## Searching crystals that contain zinc for a wanted density

Which of these 11 crystals that contain zinc has a density of 6.7 g/cm³, within 0.2 g/cm³? I calculated the density one candidate at a time with LDA in SIESTA 5.4.2. Each candidate's mean atomic mass is already available. The list:

```
candidate,mean atomic mass (u)
Zn4SnTe4Se (P4mm),97
Zn4Te3Se (Amm2),90
Mg3Zn2Hg3Se8 (Cmm2),90
Cu2ZnSnS4 (Aem2),55
ZnSe2 (Pa-3),74
Cu2ZnSnS4 (I-4),55
ZnNiPt2 (C2/m),129
ZnPbAsP (I2_12_12_1),95
Zn6Ni5Au (Pmmm),74
CaZn4Cu (Cmmm),61
HgZnTe2 (P-4m2),130
```

Guide for the choice: in earlier results for crystals that contain zinc, those with a higher mean atomic mass mostly also have a higher density. Starting with HgZnTe2, the calculated density is 7.0 g/cm³. The result is above the target, so the next candidate should have a lower mean atomic mass. ZnNiPt2 has 129 u and comes out at 16.2 g/cm³. With ZnNiPt2, the result moved off target despite its mean atomic mass. The search goes on. To bring the value down, Cu2ZnSnS4 (Aem2) is calculated (mean atomic mass 55 u, lower): 4.7 g/cm³. That's too low, so next is a crystal with a higher mean atomic mass: Zn6Ni5Au, at 74 u. It gives 10.5 g/cm³. A linear estimate from the two most recent results suggests a mean atomic mass of approximately 62 u. The nearest remaining candidate is CaZn4Cu, with 61 u, which yields 6.6 g/cm³. This crystal fits the target of 6.7 g/cm³. The search ends here.